Calculations with PBEsol in VASP 6.6.1 were used to find the biaxial strain in the (001) plane that brought the volume per atom of WO3 (ReO3 type) to 14.22 Å³, within 0.04 Å³. We could run the calculations at -1.5, -0.75, 0, +0.75 and +1.5 %, and at no other settings.

Run 1 was made at 0 % and gave 13.81 Å³.

Since the value was too low and stretching a crystal usually gives it more volume, the setting was moved to +1.5 %. That run gave 14.20 Å³.

This result was close enough to the target of 14.22 Å³, within the tolerance, and the search was finished.